On the pressure required for a given lattice parameter c of Si2Bi2O (I4/mmm)

This section seeks the pressure that brings the lattice parameter c of Si2Bi2O (I4/mmm) to 10.9270 Å within 0.0200 Å, using a series of PET-MAD-S 1.6 calculations in UPET 0.3.1. The set of settings at which calculations were possible is limited to 0, 1, 2 and 3 GPa.

The search begins at 0 GPa, where the value obtained is 11.0929 Å. Given that the present result is too high, and given that pressure usually shortens the lattice parameters, the appropriate next setting is 1 GPa. It gives 10.9827 Å. Although the previous step brought the value closer to the target, it did not go far enough. The next run is made further on, at 2 GPa, and yields 10.8763 Å. The search ends without a suitable setting. Although 10.9270 Å lies between the results for 1 GPa and 2 GPa, which are adjacent among the available settings, both fall outside the tolerance. Of these, 2 GPa comes closest, giving 10.8763 Å, and a straight line between the two results would reach the target near 1.5 GPa.